The task was to find, by calculation with PBEsol in SIESTA, the pressure at which LaB6 (Pm-3m) has a lattice parameter a of 4.1343 Å within 0.0040 Å. I should say that runs are possible at 0, 2.5, 5 and 10 GPa and at nothing in between.

The first setting tried was 0 GPa, and it gave 4.1560 Å.

The value so far is too high. Since pressure usually shortens the lattice parameters, the next setting belongs on the side that corrects this, so I tried 2.5 GPa, which gives 4.1365 Å.

That meets the target within the tolerance, so there was no need to go further. In all, the search used two runs.